It is to be determined at which thickness of a film with (010) faces the density of states near the Fermi level of NiPdGe (Amm2) reaches 0.336 states/eV per atom, within 0.006 states/eV per atom. This is answered by calculations with PBE in Quantum ESPRESSO. Runs are restricted to the settings 5.5, 11.1, 16.6 and 22.2 Å.

Starting at 11.1 Å, the first result is 0.400 states/eV per atom. The result is too high, and one run does not show which way the setting should be changed. A second run is therefore made at 22.2 Å, giving 0.335 states/eV per atom. This is within the tolerance around the target of 0.336 states/eV per atom, and the search is ended after two runs.